## Finding the strain along [100] under uniaxial stress at which YScAl2N4 (Pmm2) reaches a given minimum direct gap

At which strain along [100] under uniaxial stress does YScAl2N4 (Pmm2) have a minimum direct gap of 0.661 eV, within 0.009 eV? The calculations below, done with PBEsol in SIESTA, answer this. We can only run the calculations at -4.5, -3, -1.5 and 0 %.

Starting at 0 % gives 0.829 eV. With the first run at the limit of the range giving a value that was too high, every remaining setting lies on one side of it. Next in line was -3 %, which gave 0.722 eV. The linear estimate from the last two runs is about -4.7 %. The closest setting available is -4.5 %, giving 0.655 eV. The result is within the tolerance. The search is finished after three runs.